Here the task is to find the strain along [010] under uniaxial stress that brings the transverse strain of Mg3Zn2CdO6 (Cm) to 1.063 %, with a tolerance of 0.100 %. The runs are done with PBEsol in VASP 6.6.1. The runs I have available cover -3, -1.5, +1.5 and +3 % and nothing in between.

At +1.5 % I obtain -0.558 %. So far the result is too low, and I know that a crystal that is stretched in one direction usually shrinks across it. That points me to -1.5 %. It gives 0.536 %.

A straight line through the last two runs reaches the target at about -2.9 %. The nearest setting available is -3 %, which gives 1.046 %. This is close enough to the target of 1.063 %, and the search ends after three runs.